# Ca3SnO (Pm-3m): adjusting biaxial strain in the (001) plane to reach a chosen strain normal to the plane

This search fixes the biaxial strain in the (001) plane for which Ca3SnO (Pm-3m) reaches a strain normal to the plane of -0.891 %, give or take 0.090 %. Calculations: MACE-MPA-0+D3(BJ), MACE 0.3.16. The only settings we can calculate are -1.5, -0.75, +0.75 and +1.5 %.

At -1.5 % the calculation returns 0.851 %. The current value is too high. Because a crystal that is stretched in a plane usually gets thinner across it, the search continues with -0.75 % and gets 0.441 %. Drawing a straight line through the last two points puts the target near +1.69 %. At +1.5 %, the nearest option, we obtain -0.946 %. This is within the tolerance, so the search stops here.